Which of 13 crystals that contain molybdenum has a density of 8.9 g/cm³ within 0.1 g/cm³? To answer this, candidates were calculated one after another using GFN1-xTB as implemented in tblite 0.8.0.

The table below lists the candidates together with their mean atomic mass, which is known in advance.

```
candidate,structure,mean atomic mass (u)
WMoSeS3,Pm,75.82
TaW2MoS8,Pmm2,75.09
WMoSe4,Pmmn,99.28
WMoS4,P2/m,68.01
W2Mo2SeS7,Cm,71.91
W3MoSe4S4,P-6m2,90.97
W3MoSe6S2,P3m1,98.78
WMo3TeS7,P3m1,68.64
W3MoSe8,Imm2,106.60
MoSe3,Cmcm,83.22
NbMoS4,R3m,52.85
Nb2Mo2SeS7,P3m1,56.76
TaWMo2S8,P-6m2,67.76
```

Among crystals that contain molybdenum, a higher mean atomic mass has in earlier results mostly gone with a higher density. The selection of candidates was guided accordingly. For TaWMo2S8, taken first, the result is 6.5 g/cm³. Since the result is too low, a candidate with a higher mean atomic mass was selected, namely W3MoSe6S2 (98.78 u), which gives 8.9 g/cm³. The calculation for W3MoSe6S2 yields 8.9 g/cm³, satisfying the target. This concluded the search after two runs.